**Crystals that contain lithium: search for a set elastic constant C11**

The aim was to find which of 14 crystals that contain lithium had an elastic constant C11 of 146.5 GPa, within 5.0 GPa. The elastic constant C11 was calculated with LDA in VASP, one candidate at a time. The formation energy of each candidate was known from earlier calculations and is listed in the table below.

| candidate | structure | formation energy (eV/atom) |
|---|---|---|
| Li2AuPd | Heusler | -0.5088 |
| KLi2BN2 | I4/mmm | -0.9541 |
| LiZn | Fd-3m | -0.2327 |
| LiF | rock salt | -3.1992 |
| NaLi2As | Heusler | -0.6518 |
| Li2AlAg | Heusler | -0.1922 |
| BaLi5 | P6/mmm | 0.0281 |
| LiAlSe2 | R-3m | -1.0684 |
| LiAg | CsCl type | -0.2131 |
| LiHf2BiO6 | Fm-3m | -2.8327 |
| Li2CuBi | Heusler | -0.2283 |
| LiAlTe2 | R-3m | -0.6332 |
| Li5Br2Cl3 | R-3m | -1.9364 |
| LiAg7 | Fm-3m | -0.0748 |

The choice of candidates followed earlier results for crystals that contain lithium, in which a higher formation energy mostly came with a lower elastic constant C11.

LiF was calculated first and gave 164.0 GPa.

Since the value was above the target, the search moved to a higher formation energy with LiHf2BiO6, at -2.8327 eV/atom, which gave 403.9 GPa.

With LiHf2BiO6, the result went the wrong way despite the rule of thumb, which showed that the formation energy alone did not settle the matter. The search was continued. A result that high called for a higher formation energy. The next candidate, BaLi5, with a formation energy of 0.0281 eV/atom, gave 20.8 GPa.

A linear estimate through the last two results suggested a formation energy near -0.9106 eV/atom. The nearest remaining candidate, KLi2BN2 at -0.9541 eV/atom, yielded 112.4 GPa.

From the last two results, a straight line gave a formation energy of roughly -1.3197 eV/atom for the target. LiAlSe2, with -1.0684 eV/atom, was nearest among those left and gave 142.7 GPa.

The result matched the target of 146.5 GPa within the tolerance, so this crystal was the one sought.